### Screening crystals that contain oxygen for a target band gap

The task is to identify, among 11 crystals that contain oxygen, a crystal whose band gap equals 4.434 eV within 0.300 eV. Calculations are performed with DD-PBE0 in VASP for one candidate at a time. The crystal structures were taken from an earlier relaxation with HSE06.

The table below gives the known mean atomic mass of all candidates.

```
candidate                 mean atomic mass (u)
LaAlO3 (R-3c)                             42.8
GaAsO3 (R3m)                              38.5
BaSr2CaSb2O (I4mm)                        87.5
Ba4ZrHfTi2O12 (I4/mmm)                    55.3
BaSrCa2Sb2O (Imm2)                        80.7
HfSiO4 (I4_1/amd)                         45.1
BaSr3Sb2O (I4mm)                          94.2
SrSnO3 (Imma)                             50.9
KTaO3 (cubic perovskite)                  53.6
Sr2ZrSnO6 (P4/mmm)                        48.1
CaSi2O5 (C2/c)                            22.0
```

For crystals that contain oxygen, earlier results indicate that a higher mean atomic mass mostly comes with a smaller band gap, so the next candidate is picked accordingly. We begin with HfSiO4, and the calculation gives 8.026 eV. To bring the value down toward the target, a crystal with a higher mean atomic mass is chosen next: BaSrCa2Sb2O, at 80.7 u, which gives 1.422 eV. This is too low, so the next candidate should have a lower mean atomic mass. We choose SrSnO3, whose mean atomic mass is 50.9 u, and obtain 4.004 eV. The straight line through the last two results hits the target near 45.9 u in mean atomic mass. Of the crystals left, Sr2ZrSnO6 is nearest, with 48.1 u. It comes out at 4.870 eV. The search ends here without a match. Judging from the results so far and the rule that guided the selection, the sought crystal should have a mean atomic mass between 48.1 u and 50.9 u, yet none of the untried candidates falls within that interval. The closest result was that of SrSnO3, with 4.004 eV.